In this part we want to find the share of Cl replaced by Br at which the band gap of CsGeCl3 (R3m) reaches 2.095 eV, within 0.040 eV. To answer this we ran calculations with PBE in ABINIT. The calculations could be done at 0, 33.3, 66.7 and 100 % only.

We started at 33.3 % and got 1.574 eV. The result is too low. With only one point the direction is unclear, so we checked 0 % as well: 2.089 eV. That is within the tolerance, so the search stops here.